For CsRbHfF6 (P3m1), find the strain along [11-20] under uniaxial stress that gives a mean nearest-neighbour distance of 2.2519 Å, to within 0.0007 Å. You compute each setting with PBE in Quantum ESPRESSO 7.5. For this task, you pick your runs from 0, +1, +2 and +3 % and from nothing else.

At +3 %, the first calculation yields 2.2436 Å. Since the first run sits at an end of the available range and falls short of the target, the search continues on the one side that is left. The next run uses +1 % and gives 2.2521 Å. The value is within the tolerance, and the search ends after two runs.